Which biaxial strain in the (11-20) plane gives GaIn3O6 (R3) a strain normal to the plane of −0.9 %? A result within 0.2 % counts as a hit. Runs are made with PET-MAD-S 1.6 in UPET. Only a fixed set of settings is available. These are -2.4, -1.2, +1.2 and +2.4 %.

At +2.4 %, the first run gives −2.1 %. Our value is too low. It is known that a crystal that is stretched in a plane usually gets thinner across it. This points to −1.2 % as the next setting. With −1.2 %, the value is 1.0 %. A straight line through the last two runs reaches the target at about +1.0 %. The nearest available setting is +1.2 %. It gives −1.0 %. This value is close enough to the target. No further runs are needed.

Here are all of these runs in one table. The first row is the earliest run.

| strain (%) | normal strain (%) |
|---|---|
| 2.4 | −2.1 |
| −1.2 | 1.0 |
| 1.2 | −1.0 |